# Target density of states near the Fermi level in crystals that contain titanium

Which of 12 crystals that contain titanium has a density of states near the Fermi level of 0.127 states/eV per atom, within 0.020 states/eV per atom? We calculate the density of states near the Fermi level for one candidate at a time with WC in Elk 10.4.9. The crystal structures were relaxed with PBEsol before these calculations.

Each candidate's mean atomic mass is already known. It is listed below.

```
candidate	mean atomic mass (u)
Ti3MnS6 (R-3)	39
TiWN2 (P4/mmm)	65
TiC (P6_3/mmc)	30
TiTaGe2 (P4/mmm)	94
TiB2 (P6/mmm)	23
TiPt (CsCl type)	121
HfTi2WSi4 (Pm)	71
TiN (rock salt)	31
Ti3NiS6 (R-3)	39
TiTaSi2 (P-6m2)	71
ZrTiN2 (R-3m)	42
TiNbC2 (P4/mmm)	41
```

The search relies on a rule for crystals that contain titanium. From earlier results, those with a higher mean atomic mass mostly show a higher density of states near the Fermi level.

1. The first candidate is Ti3NiS6. Its density of states near the Fermi level comes out as 0.362 states/eV per atom.
2. Too high. We pick a candidate with a lower mean atomic mass, TiC (30 u). The result is 0.128 states/eV per atom.

This is the crystal the search looked for.